The task was to determine at which pressure BaTiCuO4 (I4mm) has a mean nearest-neighbour distance of 2.0327 Å to within 0.0010 Å. I answered it with MACE-MPA-0 runs in MACE. In this setup, runs are possible only at 0, 2, 4, 6 and 8 GPa.

I began with a run at 0 GPa, which gave 2.0616 Å. The last value was too high. Because pressure usually brings the atoms closer together, I chose 2 GPa for the next run, and it gave 2.0535 Å. From a straight line through the last two runs I expected the target near 7.1 GPa. The run at 8 GPa, the nearest setting, gave 2.0321 Å. The result lies within the tolerance of the target, so no further runs are needed.